Out of 16 crystals that contain sodium, the aim was to find one with a volume per atom of 27.524 Å³, allowing 0.700 Å³. Candidates were calculated one after another with PBEsol in CP2K 2026.2. We already had the mean atomic mass for all candidates, as shown in the table.

| candidate | structure | mean atomic mass (u) |
|---|---|---|
| NaLi3C2O6 | P-3m1 | 13.65 |
| Na4WMoO8 | F-43m | 35.70 |
| BaNa2MgP2O8 | P-3m1 | 28.40 |
| Na5Sr2Bi3 | I4/mmm | 91.71 |
| NaLaTi2O6 | P4/mmm | 35.36 |
| NaTaN2 | R-3m | 57.99 |
| NaCdCuTe2 | P-4m2 | 90.83 |
| Na3NbO8 | I-42m | 24.16 |
| NaBi | P4/mmm | 115.98 |
| Na2S | P6_3/mmc | 26.01 |
| RbNaMg2F6 | P4/mmm | 27.11 |
| NaLiTa2O6 | Cmmm | 48.78 |
| NaZnAs | half-Heusler | 54.43 |
| NaLaTi2Se6 | Amm2 | 73.15 |
| Na2Se | P6_3/mmc | 41.65 |
| NaPO3 | R-3c | 20.39 |

For crystals that contain sodium, earlier results indicated that a higher mean atomic mass mostly went with a larger volume per atom. We used this to choose among the candidates.

The search started with NaZnAs. Its volume per atom was 20.660 Å³. The last value fell short of the target, so NaLaTi2Se6, with its higher mean atomic mass of 73.15 u, was calculated next, giving 24.694 Å³. The linear estimate from the last two runs was a mean atomic mass of about 86.28 u. Among the crystals left, NaCdCuTe2, at 90.83 u, was nearest, and its calculation gave 27.955 Å³. This crystal fell within the tolerance, so the search was complete after three runs.